# Substitution energy among point defects in crystals that contain zinc

We search 12 point defects in crystals that contain zinc for a substitution energy of 6.8 eV, within 0.3 eV. The calculations use MACE-MPA-0 in MACE. One candidate is done at a time. The table lists the change in volume per atom of each candidate. The values come from earlier calculations.

<table>
<tr><th>candidate</th><th>crystal structure</th><th>defect</th><th>change in volume (%)</th></tr>
<tr><td>LiZnFe2As2</td><td>P4mm</td><td>Ni-doped, cell of 24 atoms</td><td>-1.5</td></tr>
<tr><td>MgZnSi2O6</td><td>R3</td><td>Sb-doped, cell of 40 atoms</td><td>3.9</td></tr>
<tr><td>Cu2ZnSnSe4</td><td>I-42m</td><td>Pt-doped, cell of 32 atoms</td><td>-1.7</td></tr>
<tr><td>Mg2ZnCd2S5</td><td>Imm2</td><td>As-doped, cell of 30 atoms</td><td>1.7</td></tr>
<tr><td>ZnCdTeSe</td><td>P3m1</td><td>V-doped, cell of 32 atoms</td><td>0.8</td></tr>
<tr><td>ZnCu2GeSe4</td><td>I-42m</td><td>Al-doped, cell of 32 atoms</td><td>-0.3</td></tr>
<tr><td>InGaZnO4</td><td>R3m</td><td>Pb-doped, cell of 28 atoms</td><td>4.7</td></tr>
<tr><td>Zn6SeS5</td><td>P3m1</td><td>Br-doped, cell of 48 atoms</td><td>0.7</td></tr>
<tr><td>TiZn2O4</td><td>P4_322</td><td>Bi-doped, cell of 28 atoms</td><td>4.4</td></tr>
<tr><td>Mg3ZnS4</td><td>Pm-3m</td><td>Al-doped, cell of 32 atoms</td><td>-0.3</td></tr>
<tr><td>HfZn2</td><td>cubic Laves</td><td>In-doped, cell of 24 atoms</td><td>2.3</td></tr>
<tr><td>ZnS</td><td>zinc blende</td><td>Ta-doped, cell of 54 atoms</td><td>0.1</td></tr>
</table>

In point defects in crystals that contain zinc, the substitution energy is mostly higher where the change in volume per atom is larger. Earlier results show this, and we use it to choose.

1. First candidate: Ta-doped ZnS, giving 2.1 eV.
2. The last result is too low. So a crystal with a larger change in volume per atom is next: Bi-doped TiZn2O4, with 4.4 %. It gives 6.6 eV.

This crystal matches the target 6.8 eV. The search stops after two runs.